**A target effective electron mass among crystals of space group R3m**

There are 10 crystals of space group R3m to choose from. We want one whose effective electron mass is 0.244 mₑ, within 0.020 mₑ, and we calculate one candidate at a time with PBE in Quantum ESPRESSO. Before we begin, it helps to see what is known. Earlier calculations give the following minimum direct gaps for the candidates.

| candidate | minimum direct gap (eV) |
|---|---|
| Sc4Al2InN7 | 1.69 |
| Ga5As4P | 0.36 |
| Mg3ZnTe3Se | 1.69 |
| Pb2SeS | 1.22 |
| Zn3Cd5SeS7 | 1.04 |
| Zn5SeS4 | 1.45 |
| CoCuSeO | 0.63 |
| Cd5Se4S | 0.51 |
| ScAlO3 | 4.39 |
| AlB3N4 | 4.00 |

We can make use of earlier results for crystals of space group R3m. In those, the minimum direct gap and the effective electron mass mostly rise together, so a larger minimum direct gap points to a larger effective electron mass.

First in line is CoCuSeO. The calculated effective electron mass is 0.522 mₑ. That is too high, so next we pick a crystal with a smaller minimum direct gap: Ga5As4P, at 0.36 eV. It gives 0.026 mₑ. From the last two points, a straight line gives a minimum direct gap of about 0.48 eV for the target. We pick Cd5Se4S, whose minimum direct gap of 0.51 eV is nearest, and obtain 0.061 mₑ. No crystal turned up this time. Taken together, the results and the search rule point to a minimum direct gap between 0.51 eV and 0.63 eV. Yet every candidate still untried lies outside that interval. So the search closes here, and the best result remains that of Cd5Se4S, with 0.061 mₑ.